In this example we ask at which biaxial strain in the (001) plane the minimum direct gap of LuScSi2O7 (C2) reaches 4.61 eV, within 0.03 eV. We answer the question with calculations using PBEsol in VASP 6.6.1. In the present case, a calculation can be run at -3, -1.5, 0, +1.5 and +3 % only.

At 0 %, the calculated value is 4.85 eV. The value is above the target, but one run alone does not show which way to move. A second run at +3 % yields 4.51 eV. A straight line through the last two results reaches the target at about +2.1 %. The nearest available setting is +1.5 %, which gives 4.68 eV. The results for +1.5 % and +3 % bracket the target of 4.61 eV, and there is no setting between them. Neither result lies within the tolerance. The best we can report is +1.5 %, which gives 4.68 eV, together with a linear estimate of about +2.1 % for the setting that would meet the target.